**Which of the crystals with the fcc structure has the longitudinal speed of sound I need**

Among 9 crystals with the fcc structure, I wanted one with a longitudinal speed of sound of 4.872 km/s, to within 0.050 km/s. The longitudinal speed of sound was calculated with CHGNet 0.3.0 in the chgnet package for one candidate at a time.

Earlier calculations already give the mean nearest-neighbour distance for all candidates. Here they are:

```
candidate  mean nearest-neighbour distance (Å)
Ti                                       2.911
Cu                                       2.558
Rh                                       2.720
Sc                                       3.267
Pd                                       2.795
Hf                                       3.164
Pt                                       2.812
Al                                       2.859
Ru                                       2.703
```

In earlier results for crystals with the fcc structure, the longitudinal speed of sound is mostly lower when the mean nearest-neighbour distance is larger. This trend guides the choice. I started with Ru, which gives 5.338 km/s. Since the result is above the target, I picked Al, with a larger mean nearest-neighbour distance of 2.859 Å. Its result is 4.848 km/s. This crystal fits the target within the tolerance, and I stopped the search after two runs.